### A chosen band gap for KF (rock salt), reached by varying the share of F replaced by Br

At which share of F replaced by Br does the band gap of KF (rock salt) reach 5.6 eV, within 0.1 eV? Calculations with HSE06@PBE in GPAW should answer this. The geometries used here had been relaxed with PBEsol first. The available settings are 0, 25, 50, 75 and 100 %, and no others.

The first run, at 25 %, gives 6.9 eV. The value is above the target. To see which way the setting acts, we try 75 % and get 5.9 eV. A straight line through the last two runs reaches the target at about 90 %. The nearest available setting is 100 %, which gives 5.6 eV. Good enough. The search is finished.